### How biaxial strain in the (001) plane controls the band gap of CdF2 (fluorite)

The task: find the biaxial strain in the (001) plane at which the band gap of CdF2 (fluorite) comes to 3.131 eV, within 0.008 eV. The runs use MS2 in VASP. We may pick from 0, +0.8, +1.6 and +2.4 %. No other setting can be run.

At 0 %, the first run gives 3.293 eV. At the end of the range, the first run gave a value that is too high. That leaves settings on one side only. Next is +0.8 %, which gives 3.249 eV.

The linear estimate from the last two runs is +2.95 %. Nearest to that is +2.4 %, which gives 3.128 eV. It meets the tolerance. In total the search took three runs.